It was to be determined at which biaxial strain in its plane the mean nearest-neighbour distance of NbMoTe4 (single layer) comes to 2.732 Å within 0.001 Å. Calculations were performed with GPAW 26.7.0 at the PBEsol level. For this search, computations are limited to the settings 0, +1, +2 and +4 %.

A first calculation was made at +1 %, yielding 2.727 Å. A value that is too low has been obtained up to this point. Since stretching a crystal usually moves its atoms apart, the setting +2 % is selected next, and the result is 2.731 Å. The target of 2.732 Å is thus met within the tolerance, and the search is ended after two runs.